The biaxial strain in the (0001) plane at which the electronic permittivity of W4SeS7 (R3m) reaches 11.914, within 0.010, is sought here by calculations with PBE+D3(BJ) in the unnamed plane-wave code. The settings considered here are restricted to -1, -0.5, 0, +0.5 and +1 %.

Starting at 0 %, the calculation gives 11.980. The result exceeds the target. A second run, at +0.5 %, is needed to establish the direction, and it gives 12.057. A straight line through the last two runs reaches the target at about -0.43 %. The nearest available setting, -0.5 %, gives 11.914. This lies within the tolerance, and the search was concluded after three runs.